The task is to pick, from 13 crystals of four elements, a crystal with a formation energy of −3.132 eV/atom within 0.100 eV/atom. We calculate the formation energy with MACE-MPA-0+D3(BJ) in MACE, one candidate at a time.

Earlier calculations provide the volume per atom of each candidate, and we list these values here.

| candidate | structure | volume per atom (Å³) |
|---|---|---|
| La2YAlO6 | P3m1 | 13.66 |
| Sc2GaInO6 | R3 | 11.54 |
| Zn2Sn2AsP3 | C2 | 23.20 |
| KScTi2O6 | Amm2 | 11.93 |
| CsCdN3O6 | R3 | 15.17 |
| CuBiSeCl2 | Cmcm | 22.76 |
| Sr2ZrSnO6 | C2/m | 13.78 |
| InSb3Te3Se3 | Cm | 28.53 |
| Pt2SnSe3S3 | Cm | 21.41 |
| InSb2Se4Br | C2/m | 27.50 |
| ZrHf2Ti2S10 | C2 | 20.63 |
| CdHg4Te4S | Imm2 | 33.12 |
| SiGeCO6 | P2 | 12.33 |

In earlier results for crystals of four elements, the volume per atom and the formation energy mostly rise together, those with a larger volume per atom having a higher formation energy. We follow this trend in choosing.

1. The first candidate is InSb2Se4Br, and its formation energy comes out as −0.498 eV/atom.
2. The result is too high. Following the rule of thumb, we pick KScTi2O6, which has a smaller volume per atom of 11.93 Å³, and obtain −3.092 eV/atom.

It matches the target of −3.132 eV/atom, and the search stops with this crystal.